## Searching over the biaxial strain in the (100) plane for a wanted density of WTeO6 (Cmmm)

At which biaxial strain in the (100) plane does the density of WTeO6 (Cmmm) reach 5.70 g/cm³? We allow a tolerance of 0.02 g/cm³ and find the answer with r2SCAN calculations in VASP. Only the following settings are open to us for calculations: -1.6, -0.8, 0, +0.8 and +1.6 %. Any answer must come from one of these.

To start, we run the calculation at 0 %. It gives 5.79 g/cm³.

Let us use what we know from physics. The current value is too high, and stretching a crystal usually lowers its density. That points us toward +1.6 %, and the calculation gives 5.63 g/cm³.

A linear estimate from the last two runs puts the target at about +0.90 %. The nearest setting we can use is +0.8 %, which gives 5.71 g/cm³.

This is within the tolerance, so we stop. In total the search needed three runs.